### Solution sheet: Debye temperature of crystals of three elements

Which of 11 crystals of three elements has a Debye temperature of 255 K, within 20 K? The Debye temperature is calculated for one candidate at a time, with MACE-MPA-0 in MACE. Earlier calculations provide the mean nearest-neighbour distance. The table shows it for each candidate.

| candidate | mean nearest-neighbour distance (Å) |
|---|---|
| Fe2SiGe (P-6m2) | 2.39 |
| In2SbP (P-4m2) | 2.68 |
| NbReW (Cmmm) | 2.71 |
| FeCo2Pd2 (I4/mmm) | 2.52 |
| Al6Cu5Ir (Pmmm) | 2.58 |
| GaBiTe3 (C2/m) | 2.87 |
| YSc3N (Pm-3m) | 2.51 |
| In8AgAu (C222) | 2.89 |
| Ca2SnO4 (Pbam) | 2.18 |
| B3PN2 (Cmc2_1) | 1.69 |
| Fe3Ni8Rh (C2/m) | 2.51 |

Earlier results for crystals of three elements help here. In these, the Debye temperature is mostly lower when the mean nearest-neighbour distance is larger. The first candidate is YSc3N. Its Debye temperature comes out as 370 K. That is too high. So a crystal with a larger mean nearest-neighbour distance is next: In2SbP, with 2.68 Å. It gives 205 K. Linear estimate for the mean nearest-neighbour distance: about 2.63 Å. Nearest remaining candidate: Al6Cu5Ir, with 2.58 Å. Result: 318 K. Step back over the results. The rule and the values so far bound the mean nearest-neighbour distance from 2.58 Å to 2.68 Å. No untried candidate fits inside these bounds. Best value reached: 205 K, for In2SbP. Runs made in total: three runs.